Which biaxial strain in the (110) plane gives CaMgFeH6 (F-43m) a volume per atom of 8.04 Å³, within 0.02 Å³? Calculations with LDA, carried out in VASP, settle this. Calculations are available only at -1.5, -0.75, 0, +0.75 and +1.5 %.

The first setting tried is +0.75 %. It gives 7.96 Å³. Because stretching a crystal usually gives it more volume, the search can respond to a value that is too low in a definite way. It continues with +1.5 %. That run gives 8.05 Å³. This lies within the tolerance of the target, and the search ends. By interpolating between the runs, a value of precisely 8.04 Å³ is expected near +1.417 %.